# The minimum direct gap of AlGa3O6 (Cm) as a function of strain along [010] under uniaxial stress

We look for the strain along [010] under uniaxial stress at which the minimum direct gap of AlGa3O6 (Cm) reaches 2.780 eV, within 0.010 eV, using PBEsol in Quantum ESPRESSO. We can run at -2, -1, 0, +1 and +2 % only.

A first run at 0 % returns 2.832 eV. This lies above the target. A second run at +2 % sets the direction and gives 2.726 eV. Next, a linear estimate: about +1.0 %. The nearest available setting is +1 %, and it gives 2.781 eV. The target of 2.780 eV is thus met within the tolerance after three runs.